The question is which of 11 films with (010) faces that contain molybdenum comes within 0.1 J/m² of a surface energy of 3.3 J/m². Calculations with PBE in VASP check one candidate at a time. The table lists the mean nearest-neighbour distance of every candidate, taken from earlier calculations.

| candidate | crystal structure | film | mean nearest-neighbour distance (Å) |
|---|---|---|---|
| HfMoP2(010) | Imm2 | 5.1 Å | 2.446 |
| TiMo4(010) | Fmmm | 4.5 Å | 2.563 |
| W3Mo2(010) | Fmmm | 4.5 Å | 2.594 |
| MoAsP(010) | Cmc2_1 | 5.8 Å | 2.425 |
| Al2Mo(010) | Cmmm | 12.1 Å | 2.643 |
| WMo(010) | Cmmm | 9.0 Å | 2.684 |
| VMo4(010) | Fmmm | 6.7 Å | 2.644 |
| TiMoGe2(010) | P-6m2 | 6.1 Å | 2.543 |
| W5Mo(010) | Cmmm | 6.8 Å | 2.698 |
| W3Mo(010) | Immm | 6.8 Å | 2.693 |
| NbMoAs2(010) | P2_1/m | 3.5 Å | 2.542 |

For films with (010) faces that contain molybdenum, earlier results link a larger mean nearest-neighbour distance to a higher surface energy in most cases. The search uses this to pick candidates. The first candidate is TiMoGe2(010), with a surface energy of 1.6 J/m². The value is too low. Next comes W5Mo(010), with a larger mean nearest-neighbour distance of 2.698 Å, and it gives 3.3 J/m². The result matches the target of 3.3 J/m² within the tolerance. This is the crystal the search looks for.